The task was to find the biaxial strain in the (100) plane that brought the mean nearest-neighbour distance of Zn5Se3S2 (I-4m2) to 2.4304 Å, within 0.0007 Å. Each run was a PBE calculation done in CP2K 2026.2. We could only run calculations at 0, +0.5, +1 and +1.5 %, so we limited the search to these settings.

The first run, at 0 %, gave 2.4208 Å.

At this point the value was too low. We knew that stretching a crystal usually moves its atoms apart, so we chose +0.5 % as the next setting, on the side that this pointed to. It gave 2.4253 Å.

Using a linear estimate from the last two runs, we expected the target at about +1.07 %. The run at +1 %, the nearest available setting, gave 2.4303 Å.

That was close enough, and the search ended here.